Among 12 crystals of space group P4/mmm, one with a heat capacity at 300 K of 23.2 J/(K·mol of atoms) within 0.2 J/(K·mol of atoms) is the goal. We compute the heat capacity at 300 K candidate by candidate with PBEsol in VASP 6.6.1.

Previous calculations fix the volume per atom of every candidate. The table below gathers these results.

```
candidate	volume per atom (Å³)
Al2CuIr	13.15
Sc2SeS	18.42
AlCoCu2	11.42
NbRh	15.31
Mg4GeSn	23.43
Y2CdHg	24.83
CuIr	12.91
HfNbC2	11.56
TiInN2	11.11
NaPb	27.47
Na4SeS	24.28
Mg2AuRh	15.69
```

Among crystals of space group P4/mmm, a larger volume per atom mostly goes with a higher heat capacity at 300 K, as earlier results show. The search uses this to pick candidates. A calculation for Y2CdHg, the first candidate, yields 25.7 J/(K·mol of atoms). Too high, so we pick a crystal with a smaller volume per atom. The choice is Sc2SeS, at 18.42 Å³, which gives 24.1 J/(K·mol of atoms). The last two results, joined by a straight line, reach the target at a volume per atom of about 14.81 Å³. Next comes NbRh, the closest left at 15.31 Å³, which gives 24.7 J/(K·mol of atoms). The result for NbRh moves away from the target, against the rule of thumb, so the volume per atom is not all that matters. The search goes on. Since the value is too high, the search moves to TiInN2, whose volume per atom is smaller at 11.11 Å³. Its result is 21.4 J/(K·mol of atoms). From the last two results, a linear estimate places the target at a volume per atom of about 13.40 Å³. We choose Al2CuIr, whose volume per atom of 13.15 Å³ is nearest, and obtain 23.3 J/(K·mol of atoms). This meets the target of 23.2 J/(K·mol of atoms), so this crystal is the one sought.